**Worked exercise: finding the biaxial strain in the (001) plane that gives ZrZnAgC2 (I-4m2) a chosen density**

Exercise: find the biaxial strain in the (001) plane for which the density of ZrZnAgC2 (I-4m2) equals 5.18 g/cm³ to within 0.01 g/cm³. We use PBE, as implemented in GPAW. The calculations are limited to the settings -2.4, -1.6, -0.8 and 0 %.

We begin at -0.8 %. The result is 5.07 g/cm³. We have a value that is too low. It is known that stretching a crystal usually lowers its density. That points the search toward -2.4 %. With -2.4 % we obtain 5.18 g/cm³. This is within the tolerance. The search ends here.